For V2ZnO6 (C2), we search for the biaxial strain in the (001) plane that brings the minimum direct gap to 2.882 eV, within 0.005 eV. Each run uses r2SCAN in the unnamed code. A relaxation with PBEsol precedes these calculations and supplies the structures. Only the settings 0, +0.75, +1.5 and +2.25 % are available for a run, and the search stays within them.

The first run, at 0 %, gives 2.951 eV. The search starts at the end of the available range, but the value there is too high. As a result, every remaining candidate lies on one side, and +1.5 % comes next. It yields 2.885 eV. This lies within the tolerance, so the search stops after two runs.